Among 15 sheets that contain molybdenum, we seek one whose minimum direct gap is 1.502 eV within 0.060 eV, calculating candidates one by one with r2SCAN+rVV10 in VASP. From earlier work, the mean nearest-neighbour distance is available for each of the candidates, and is collected in the following table.

| candidate | form | mean nearest-neighbour distance (Å) |
|---|---|---|
| MoSeS | single layer | 2.448 |
| WMo3O12 | single layer | 1.794 |
| WMoSe2S2 | 2 layers | 2.447 |
| Mo2Te3S | 2 layers | 2.565 |
| MoSe2 | 5 layers | 2.530 |
| CdMoTeO6 | 2 layers | 1.861 |
| Mo2SeS3 | single layer | 2.421 |
| MoTe2 | turned 180°, Te over Te | 2.722 |
| WMoSeS3 | single layer | 2.421 |
| WMoSe4 | single layer | 2.530 |
| Mo2Se3S | single layer | 2.465 |
| MoTeS | single layer | 2.523 |
| WMoO6 | single layer | 1.776 |
| MoTeSe | single layer | 2.601 |
| WMoTe3Se | single layer | 2.628 |

Among sheets that contain molybdenum, a larger mean nearest-neighbour distance has generally gone together with a smaller minimum direct gap in earlier results. The search makes use of this.

We begin with MoSeS, which gives 1.688 eV. The value lies above the target, and MoSe2, whose mean nearest-neighbour distance of 2.530 Å is larger, is tried next. The result is 1.502 eV. This is the crystal that was looked for, and no further candidates need be examined.